To find which of 12 films with (010) faces reaches a minimum direct gap of 1.5 eV within 0.2 eV, the candidates are calculated in turn with PBEsol in GPAW. The following table gives the mean nearest-neighbour distance of the candidates, as obtained in earlier calculations.

```
candidate	crystal structure	film	mean nearest-neighbour distance (Å)
AlIn3As2P2(010)	Cm	10.4 Å	2.4730
Ag2S(010)	Cmcm	3.5 Å	2.3704
GeSe2(010)	Fdd2	21.6 Å	2.3790
PbF2(010)	Pnma	3.9 Å	2.2832
Cd2BiAs(010)	–	8 Å, Bi at the surface	2.6982
GaAgSeS(010)	Cc	12.3 Å	2.3756
Zn2SeS(010)	Cm	9.7 Å	2.3167
Pb2O3(010)	Cmcm	22.2 Å	2.2288
Cd3Se2S(010)	Imm2	19.1 Å	2.5444
SnPb5Se6(010)	C2/m	12.9 Å	2.8511
BiF3(010)	Pnma	10.8 Å	2.2769
Sr3P4(010)	Fdd2	12.9 Å	2.5748
```

In earlier results for films with (010) faces, the minimum direct gap mostly falls as the mean nearest-neighbour distance rises, so that a larger mean nearest-neighbour distance goes with a smaller minimum direct gap. The candidates are chosen accordingly.

For the first candidate, Ag2S(010), the calculation gives 2.2 eV.

Since the value is too high, a candidate with a larger mean nearest-neighbour distance is chosen next. This is AlIn3As2P2(010), whose mean nearest-neighbour distance is 2.4730 Å, and its result is 1.1 eV.

By a straight line through the two latest results, the target lies near a mean nearest-neighbour distance of 2.4357 Å. So next is GeSe2(010), at 2.3790 Å: 1.4 eV.

This crystal is the one that was looked for, so the search ends here.